### Crystals of space group P4/mmm: selection by density

The search covers 11 crystals of space group P4/mmm, with the goal of a density of 10.9 g/cm³ to within 0.3 g/cm³. Candidates are calculated one by one with PBEsol as implemented in SIESTA. The table lists each candidate together with its mean atomic mass, which is already known.

```
candidate  mean atomic mass (u)
TaCo2Rh                  100.43
TiCrN2                    31.97
CoNiSi4                   38.33
TiVAl2                    38.19
Sr2TiSnO6                 43.78
Nb2SiN                    56.98
KRu2BiO6                  54.62
ScTaPb2O6                 73.63
ZrTaPb2O6                 78.26
CsSnBr2Cl                 89.38
NiAg2Rh                   94.34
```

Earlier results for crystals of space group P4/mmm show that those with a higher mean atomic mass mostly have a higher density. This guides the choice of candidates. The search begins with CsSnBr2Cl, and the calculation gives 4.1 g/cm³. The value falls short of the target. The next choice is TaCo2Rh, which has a higher mean atomic mass of 100.43 u, and the calculation gives 13.3 g/cm³. Drawing a straight line through the two most recent results points to a mean atomic mass near 97.55 u. Among the crystals left, NiAg2Rh, at 94.34 u, is nearest, and its result is 10.9 g/cm³. This crystal meets the target of 10.9 g/cm³ within the tolerance, and the search ends after three runs.